Search over pressure for a target lattice parameter c in Li3Sb (P6_3/mmc)

This search fixes the pressure for which Li3Sb (P6_3/mmc) reaches a lattice parameter c of 8.2037 Å, give or take 0.0200 Å. Calculations: PBE, GPAW. We can run the calculations only at 0, 1.5, 3 and 4.5 GPa.

We begin with 0 GPa, which yields 8.3373 Å. We know that pressure usually shortens the lattice parameters. With the value too high, the next setting is 1.5 GPa, and it returns 8.1921 Å. This meets the target of 8.2037 Å, so no further runs are needed.